**Screening crystals of space group P1 for a set formation energy**

This search runs through 12 crystals of space group P1, one PBE calculation in Quantum ESPRESSO at a time, until a formation energy of -2.1343 eV/atom, within 0.0800 eV/atom, turns up.

The search can draw on the mean atomic mass, known for all candidates and listed below.

| candidate | mean atomic mass (u) |
|---|---|
| Al3Ga3AsP5 | 43.33 |
| AlGaIn2As2P2 | 67.27 |
| Al3In5O12 | 42.35 |
| Na7LiB4O10 | 16.87 |
| NaLi7B4O10 | 12.49 |
| In4Sb2AsP | 101.09 |
| Al7SbAs3P3 | 44.88 |
| AlGa3InN5 | 42.10 |
| Cd5Hg3Te6SeS | 127.53 |
| ZrHfSi2O8 | 37.82 |
| Si2GeSn3Se12 | 79.59 |
| Al4GaIn3N8 | 39.64 |

The search draws on a trend in earlier results for crystals of space group P1. Those with a higher mean atomic mass mostly show a higher formation energy. The first candidate is Cd5Hg3Te6SeS, and its formation energy comes out at -0.3544 eV/atom. Too high. We turn to AlGaIn2As2P2, whose mean atomic mass is lower at 67.27 u, and obtain -0.3284 eV/atom. The value for AlGaIn2As2P2 moves the wrong way. Other factors besides the mean atomic mass are at work, so we keep searching. Since the value lies above the target, we choose NaLi7B4O10 for its lower mean atomic mass, 12.49 u. Its result is -2.2511 eV/atom. Drawing a straight line through the latest two points, we expect the target at a mean atomic mass of about 15.82 u. Na7LiB4O10, with 16.87 u, is the nearest choice and returns -2.0966 eV/atom. The result meets the target of -2.1343 eV/atom, so this crystal is the answer.